Which of 10 point defects in crystals that contain carbon has a change in volume per atom of 1.9 %, within 0.1 %? The change in volume per atom is calculated with SevenNet-l3i5 in SevenNet, one candidate at a time.

Distance to the site's neighbours for each candidate, from earlier calculations:

\begin{tabular}{lrrr}
\hline
candidate & crystal structure & defect & mean distance to neighbours (Å) \\
\hline
Nb2WCN2 & Amm2 & Bi-doped, cell of 30 atoms & 2.49 \\
CrMoC2 & P6\_3/mmc & Hf-doped, cell of 32 atoms & 2.25 \\
Ti4WC5 & R-3m & 5\% S & 2.32 \\
Si5C & I-4m2 & Co-doped, cell of 54 atoms & 2.19 \\
GeC & P3m1 & 5\% Sb & 2.12 \\
Cr4AlGaC2 & P-6m2 & Cd-doped, cell of 32 atoms & 2.81 \\
ZrTiCN & P4/mmm & Nb-doped, cell of 32 atoms & 2.30 \\
Na2MgC2O6 & R-3 & N-doped, cell of 44 atoms & 1.28 \\
Mo2C & P-31m & N-doped, cell of 27 atoms & 2.11 \\
TiTa2C3 & I4/mmm & Mn-doped, cell of 30 atoms & 2.21 \\
\hline
\end{tabular}

In earlier results for point defects in crystals that contain carbon, a larger change in volume per atom was mostly found together with a larger distance to the site's neighbours. This steers the choice.

1. First candidate: Mn-doped TiTa2C3, change in volume per atom -0.4 %.
2. That is below the target. Moved to a larger distance to the site's neighbours with Bi-doped Nb2WCN2, at 2.49 Å. Result: 2.3 %.
3. The last two results, joined by a straight line, meet the target at a distance to the site's neighbours of about 2.45 Å. Of the remaining crystals, Ti4WC5 with 5% S (2.32 Å) is closest. It gives 1.9 %.

This crystal meets the target of 1.9 %. Search ended after three runs.